Tuning the strain normal to the plane of Zn6Te3SeS2 (P31m) by biaxial strain in the (0001) plane

The question is which biaxial strain in the (0001) plane gives Zn6Te3SeS2 (P31m) a strain normal to the plane of -0.5 %, allowing a deviation of 0.1 %. I answer it with UPET, at the PET-OMat-S level. Only the settings -1.6, -0.8, +0.8 and +1.6 % are open to calculation.

I start at -0.8 % and obtain 0.4 %. With the value too high at this point, I use the fact that a crystal that is stretched in a plane usually gets thinner across it. Accordingly I run +1.6 % next, which gives -0.8 %. The linear estimate through the last two points is +1.00 %. Taking the nearest available setting, +0.8 %, I obtain -0.4 %. The result falls inside the tolerance, and I stop the search at this point.